### Adjustment of thickness of a film with (001) faces to reach the required mean nearest-neighbour distance of YAs (rock salt)

This memo records a search for the thickness of a film with (001) faces at which YAs (rock salt) has a mean nearest-neighbour distance of 2.8867 Å, within 0.0020 Å, using SevenNet-l3i5 in SevenNet. Runs are available only at the following settings: 5.7, 11.5, 17.2 and 23 Å.

Run 1 at 5.7 Å: 2.8437 Å. The extreme setting used first gave a value below the target, so the search continues on one side only, with 11.5 Å. The result is 2.8687 Å. The result moved toward the target but did not reach it, so the search continues to 17.2 Å, which gives 2.8853 Å. The target of 2.8867 Å is met within tolerance, and the search stops here.